## Setting biaxial strain in the (0001) plane so that ZrMoN2 (P-6m2) has the wanted mean nearest-neighbour distance

Question: at which biaxial strain in the (0001) plane does the mean nearest-neighbour distance of ZrMoN2 (P-6m2) reach 2.2118 Å, within 0.0010 Å? Answered with PBEsol calculations in VASP 6.6.1. The available settings are 0, +1, +2 and +3 %, and no runs can be made at other values.

The first run, at 0 %, gives 2.1924 Å. The last result is too low, and stretching a crystal usually moves its atoms apart. The next run therefore uses +2 % and gives 2.2116 Å. That lies close enough to the target of 2.2118 Å, and the search stops here after two runs.